Screening of crystals of space group C2/m for a target mean nearest-neighbour distance

The task is to find which of 12 crystals of space group C2/m has a mean nearest-neighbour distance of 2.0897 Å, within 0.0300 Å. Single-candidate runs with SevenNet-l3i5+D3(BJ) in SevenNet are used. For all candidates the mean atomic mass is available in advance, as listed below.

```
candidate  mean atomic mass (u)
HfZnO3                       58
LiNbO3                       30
TiGe3O8                      33
YSc2In2N5                    48
Sn3Se2S4                     71
LaTaSn2O6                    65
AgSO3F                       34
Sb2Se3                       96
Mg2In2O5                     40
Ga2SeS                       63
InSe                         97
Zr2Hf3S10                    69
```

In earlier results for crystals of space group C2/m, mean atomic mass and mean nearest-neighbour distance mostly rise together, with a higher mean atomic mass corresponding to a larger mean nearest-neighbour distance. Candidates are chosen accordingly.

Sb2Se3 is taken first. Result: 2.6757 Å. Too high. Moving to a lower mean atomic mass, HfZnO3 (58 u) is calculated next and gives 1.9737 Å. The result is too low. LaTaSn2O6, with a higher mean atomic mass of 65 u, follows and gives 2.0951 Å. This is within the tolerance of the target, so this crystal is the one sought.